Target: an effective electron mass of 0.35 mₑ, within 0.02 mₑ, among 10 crystals that contain calcium. Method: r2SCAN in VASP 6.6.1, one candidate per run.

The band gap of each candidate is known from earlier calculations and is listed in the table below.

```
candidate              band gap (eV)
CaInBr3 (Pnma)                  2.84
Ca2SO (Pmma)                    1.44
Ca2NbBiO6 (I4/m)                2.34
CaAl2C2 (P-3m1)                 1.11
Ba2CaTi3O9 (P-3m1)              2.21
CaBrCl (P2_12_12)               5.39
CaMg2Se3 (P-3m1)                2.88
BaCa3Zr4O12 (P-42m)             4.28
SrCaPt2O6 (P-6m2)               1.91
CaMgGe (half-Heusler)           0.94
```

Earlier results for crystals that contain calcium show that those with a larger band gap mostly have a larger effective electron mass. This guides the choice of the next candidate. Ca2SO is calculated first, and its effective electron mass is 0.57 mₑ. The value is too high, so the search turns to a smaller band gap: CaMgGe, at 0.94 eV, gives 0.35 mₑ. The deviation is within the tolerance. The crystal sought has therefore been found after two runs.